For MoSeS (P-6m2), the volume per atom is to reach 18.55 Å³, within 0.06 Å³. The biaxial strain in the (0001) plane needed for this is found with LDA calculations in CP2K. Values can be obtained at -2, -1, 0, +1 and +2 %, but not in between.

At 0 %, the first run gives 18.24 Å³. The result so far is too low. Since stretching a crystal usually gives it more volume, the next setting is +1 %. It gives 18.53 Å³. That is within the tolerance, so no further run is needed.